Search of sulfur-doped crystals that contain selenium for a given maximum gap near the Fermi level

Goal: among 14 sulfur-doped crystals that contain selenium, find one with a maximum gap near the Fermi level of 0.99 eV, within 0.05 eV. Maximum gap near the Fermi level is calculated one candidate at a time with PBEsol in VASP. Change in volume per atom of the candidates, from earlier calculations:

```
candidate    crystal structure                     defect  change in volume (%)
Al3CuAs2Se2              P-4m2  S-doped, cell of 32 atoms                 -0.75
Ba2Bi2Se3O2               C2/m  S-doped, cell of 27 atoms                 -0.69
GeSnTeSe                   R3m  S-doped, cell of 28 atoms                 -1.66
Y2CdSe4               I4_1/amd  S-doped, cell of 28 atoms                 -0.80
MgSc2Se4              I4_1/amd  S-doped, cell of 28 atoms                 -0.91
MgCd5Te3Se3               P3m1  S-doped, cell of 36 atoms                 -1.91
FeSe2                     Pnnm  S-doped, cell of 24 atoms                 -1.14
Ca4Te3Se                 Pm-3m  S-doped, cell of 32 atoms                 -0.53
K3SbSe4                    R3c  S-doped, cell of 32 atoms                 -0.53
BeSe               zinc blende  S-doped, cell of 54 atoms                 -0.63
Pb6Te5Se                  P2/m  S-doped, cell of 24 atoms                 -1.50
Cd4TeSe3                    Cm  S-doped, cell of 32 atoms                 -0.77
Zn4CdSe5                   R3m  S-doped, cell of 30 atoms                 -0.88
Zn2TeSe                     P2  S-doped, cell of 24 atoms                 -2.89
```

The choice follows a trend seen before in sulfur-doped crystals that contain selenium. A larger change in volume per atom there mostly means a larger maximum gap near the Fermi level.

Starting point S-doped Ca4Te3Se, result 1.46 eV.

This is too high, so a crystal with a smaller change in volume per atom comes next: S-doped MgSc2Se4, whose change in volume per atom is -0.91 %. It gives 1.00 eV.

The result is close enough to 0.99 eV, so this crystal is the one. Search finished.